We look for the strain along [100] under uniaxial stress at which WMoN2 (Imm2) has a transverse strain of 0.264 %, within 0.020 %. The runs use PBEsol in VASP. Calculations exist for -1, -0.5, +0.5 and +1 % and for no other settings.

We start at +0.5 %. The result is −0.117 %.
The current value is too low, and a crystal that is stretched in one direction usually shrinks across it. We therefore try −0.5 % and get 0.128 %.
From the last two runs, a straight line hits the target at roughly −1.06 %. At −1 %, the closest setting, the result is 0.251 %.
That is close enough to 0.264 %. The search stops after three runs.